Which of 8 films that contain barium has a minimum direct gap of 1.7 eV, within 0.1 eV? We calculate the minimum direct gap of one candidate at a time with r2SCAN+rVV10 in the unnamed plane-wave code.

Earlier calculations already give the mean nearest-neighbour distance of each candidate, listed below.

| candidate | crystal structure | film | mean nearest-neighbour distance (Å) |
|---|---|---|---|
| Ba2YNbO6(110) | Fm-3m | 6.0 Å | 2.1086 |
| Ba4CdHgSn2(10-10) | R-3m | 3.5 Å | 3.3579 |
| Ba3Sc2O6(101) | I4/mmm | 8.1 Å | 2.1858 |
| Ba3Lu2O6(101) | I4/mmm | 8.4 Å | 2.2436 |
| BaNiF6(11-20) | R-3m | 7.3 Å | 1.8910 |
| BaMoO4(001) | I4_1/a | 12.6 Å | 1.9265 |
| BaSrCa2Sb2O(100) | I4mm | 4.8 Å | 2.7086 |
| BaMg2As2(11-20) | P-3m1 | 13.4 Å | 2.7713 |

The search draws on a trend in earlier results for films that contain barium. Those with a larger mean nearest-neighbour distance mostly show a smaller minimum direct gap.

The search starts with Ba4CdHgSn2(10-10). Its minimum direct gap is 0.6 eV. The result falls short. The next candidate, BaMg2As2(11-20), has a smaller mean nearest-neighbour distance of 2.7713 Å and yields 1.7 eV. This crystal fits the target, and the search finishes after two runs.